## Setting biaxial strain in the (11-20) plane for a target maximum zone-centre phonon frequency without LO shift in Li (hcp)

This entry seeks the biaxial strain in the (11-20) plane at which Li (hcp) has a maximum zone-centre phonon frequency without LO shift of 287.1 cm⁻¹. A deviation of 2.0 cm⁻¹ is accepted. The runs use PBEsol in GPAW. Each run must use one of the settings 0, +1.2, +2.4 and +3.6 %.

A first calculation at +1.2 % yields 309.9 cm⁻¹. The value is too high. One run gives no direction. The second run, at +2.4 %, yields 299.3 cm⁻¹. By a linear estimate, the target lies near +3.8 %. The next run uses +3.6 %, which is nearest. It gives 288.4 cm⁻¹. The tolerance is met. The search is complete after three runs.

The table below lists all runs in the order in which they were made.

```json
[
  {"strain (%)": 1.2, "max. phonon at Γ, no LO shift (cm⁻¹)": 309.9},
  {"strain (%)": 2.4, "max. phonon at Γ, no LO shift (cm⁻¹)": 299.3},
  {"strain (%)": 3.6, "max. phonon at Γ, no LO shift (cm⁻¹)": 288.4}
]
```